Dependence of the mean nearest-neighbour distance of ZnGeN2 (Pna2_1) on biaxial strain in the (100) plane

Target: a mean nearest-neighbour distance of 1.9132 Å ± 0.0006 Å for ZnGeN2 (Pna2_1). Setting varied: biaxial strain in the (100) plane. Method: PBE in GPAW. Runs are available only at -1.5, -1, -0.5 and 0 %.

Run 1 at -0.5 %: 1.9207 Å. The current value is too high, and stretching a crystal usually moves its atoms apart. This points to -1 % as the next setting. It gives 1.9170 Å.

A straight line through the last two runs reaches the target at about -1.51 %. The nearest available setting, -1.5 %, gives 1.9133 Å. The search is complete after three runs, since this value is within the tolerance.